We ask at which biaxial strain in the (100) plane the volume per atom of AlGaInP3 (Cm) reaches 22.813 Å³, within 0.040 Å³. We answer this with PET-OMat-S calculations in UPET 0.3.1. Calculations are available only at -0.75, 0, +0.75 and +1.5 %.

Our first run uses -0.75 % and returns 22.325 Å³. The result to date is too low. The next step follows from the fact that stretching a crystal usually gives it more volume. Setting 0 % gives 22.554 Å³. A straight line through the last two runs reaches the target near +0.85 %. The nearest available setting is +0.75 %. It gives 22.798 Å³. This is within the tolerance, so no further run is needed.

The following table records each run in the sequence in which it was carried out.

| strain (%) | volume per atom (Å³) |
|---|---|
| -0.75 | 22.325 |
| 0 | 22.554 |
| 0.75 | 22.798 |